## A target formation energy among crystals that contain cobalt

Among 12 crystals that contain cobalt, the aim is one with a formation energy of −1.636 eV/atom, give or take 0.070 eV/atom. The formation energy is calculated with PBEsol in VASP for one candidate after another.

Earlier calculations already give the mean nearest-neighbour distance of each candidate, as the table shows.

\begin{tabular}{lrr}
\hline
candidate & structure & mean nearest-neighbour distance (Å) \\
\hline
ZnCoSiO4 & Imma & 1.8509 \\
CoPd4PtGe3 & Pm & 2.5050 \\
CdCoF4 & Cmmm & 2.0509 \\
Co2Mo & P6\_3/mmc & 2.4172 \\
Co2CuS2O2 & Imma & 2.0202 \\
AlCoAg & I4mm & 2.4873 \\
Mn3Co2NiPb6 & Cmmm & 2.6774 \\
CoNiSe2 & R-3m & 2.2480 \\
LiCoO2 & R-3m & 1.9513 \\
Al6Co5Pd & C2/m & 2.4485 \\
MnCoN2 & R3m & 1.7843 \\
CoPdTeO & R3m & 2.0976 \\
\hline
\end{tabular}

For crystals that contain cobalt, earlier calculations suggest that the formation energy is mostly higher when the mean nearest-neighbour distance is larger. The choice of candidates follows that trend. Starting with AlCoAg, the calculation gives −0.103 eV/atom. Since the value is above the target, ZnCoSiO4 follows, its mean nearest-neighbour distance of 1.8509 Å being smaller. It returns −1.736 eV/atom. Joining the last two results with a straight line points to a mean nearest-neighbour distance of roughly 1.8899 Å. That makes LiCoO2, with 1.9513 Å, the next choice. It returns −1.590 eV/atom. This is the crystal the search was looking for, found after three runs.